# Locating a prescribed maximum gap near the Fermi level within point defects in crystals that contain gallium

The aim is to find, among 12 point defects in crystals that contain gallium, one with a maximum gap near the Fermi level of 1.014 eV, within 0.070 eV. Candidates are calculated one after the other with PBE in Quantum ESPRESSO 7.5.

From earlier calculations, the change in volume per atom is known for each candidate. The values are:

\begin{tabular}{lrrr}
\hline
candidate & crystal structure & defect & change in volume (\%) \\
\hline
GaB2P3 & I-4m2 & S-doped, cell of 30 atoms & -0.1 \\
GaN & zinc blende & Se-doped, cell of 32 atoms & 5.8 \\
GaP & wurtzite & 25\% Zn & -0.9 \\
Y2GaInN4 & P-42m & Cd-doped, cell of 32 atoms & 0.1 \\
ZnGa2O4 & spinel & In-doped, cell of 28 atoms & 2.7 \\
GaInAsP & R3m & 14.3\% Zn & -2.0 \\
Al5GaN6 & P3m1 & 5.56\% C & 1.1 \\
Ga2InN3 & P6\_3mc & Fe-doped, cell of 36 atoms & 0.1 \\
GaAlP2 & P-4m2 & B-doped, cell of 24 atoms & -4.3 \\
ScGa2InO6 & P-3m1 & F-doped, cell of 30 atoms & 2.1 \\
ScGaCu2O4 & P-3m1 & Zn-doped, cell of 32 atoms & 0.9 \\
Al5GaAs3P3 & Cm & Se-doped, cell of 24 atoms & 0.3 \\
\hline
\end{tabular}

For point defects in crystals that contain gallium, earlier results link a larger change in volume per atom to a larger maximum gap near the Fermi level in most cases. Candidates are chosen with this in mind. The first candidate is F-doped ScGa2InO6. Its maximum gap near the Fermi level comes out as 1.909 eV. Above target, so the next candidate is GaP with 25% Zn, with a smaller change in volume per atom of -0.9 %. It gives 0.997 eV. The crystal meets the criterion, so no further candidate is needed. Total: two runs.